### The biaxial strain in the (001) plane required for a set density in Si2SnO6 (C222)

Which biaxial strain in the (001) plane gives Si2SnO6 (C222) a density of 3.117 g/cm³, to within 0.005 g/cm³? Calculations with r2SCAN in VASP are used to find out. Consider only -2.4, -1.2, 0, +1.2 and +2.4 %, since runs at any other setting are not possible here.

The first run, at 0 %, gives 3.091 g/cm³. The current result is too low. It is known that stretching a crystal usually lowers its density. The search therefore moves to -2.4 %, which gives 3.147 g/cm³. From the last two runs, a linear estimate gives -1.1 %. The run at the nearest setting, -1.2 %, yields 3.118 g/cm³. The result is within the tolerance of the target value, so no further run is needed. The search took three runs.

All runs are tabulated below in the order performed.

```
strain (%)  density (g/cm³)
0                     3.091
-2.4                  3.147
-1.2                  3.118
```